The target is a longitudinal speed of sound of 4.42 km/s for InAs (zinc blende), with a tolerance of 0.07 km/s. The share of In replaced by Al is varied, and each setting is calculated with PBEsol in GPAW. Only the values 25, 50, 75 and 100 % can be sampled in the calculations.

The starting point is 50 %. It gives 4.74 km/s.

Too high so far. To find the direction, a second run is made at 25 %, giving 4.38 km/s.

The value is within the tolerance. No further runs are needed. The search took two runs.

By interpolation, the value would be exactly 4.42 km/s at about 27.8 %.